Screening crystals of space group P2 for a wanted value of the maximum zone-centre phonon frequency without LO shift

Which of 9 crystals of space group P2 has a maximum zone-centre phonon frequency without LO shift of 647.57 cm⁻¹, within 20.00 cm⁻¹? The maximum zone-centre phonon frequency without LO shift is calculated for one candidate at a time with SevenNet-l3i5+D3(BJ) in SevenNet. For each candidate, the table lists the volume per atom obtained in earlier calculations.

| candidate | volume per atom (Å³) |
|---|---|
| LaYTa2O8 | 13.103 |
| HfTiCl8 | 25.881 |
| ZrHfCl4F4 | 22.330 |
| SnSiO4 | 13.882 |
| HfTiI8 | 37.572 |
| HfTiF8 | 14.598 |
| HfTiBr8 | 30.718 |
| ScTaCl8 | 26.597 |
| YScTa2O8 | 12.310 |

For crystals of space group P2, earlier results suggest that the volume per atom and the maximum zone-centre phonon frequency without LO shift mostly move in opposite directions. Candidates with a larger volume per atom are therefore expected to have a lower maximum zone-centre phonon frequency without LO shift. We start with HfTiBr8. Its maximum zone-centre phonon frequency without LO shift comes out as 323.81 cm⁻¹. Because the last result falls short of the target, HfTiF8 is taken next for its smaller volume per atom of 14.598 Å³. Its result is 755.61 cm⁻¹. The value is too high, so the search turns to a larger volume per atom: ZrHfCl4F4, at 22.330 Å³, gives 644.00 cm⁻¹. The deviation is within the tolerance. The crystal sought has therefore been found after three runs.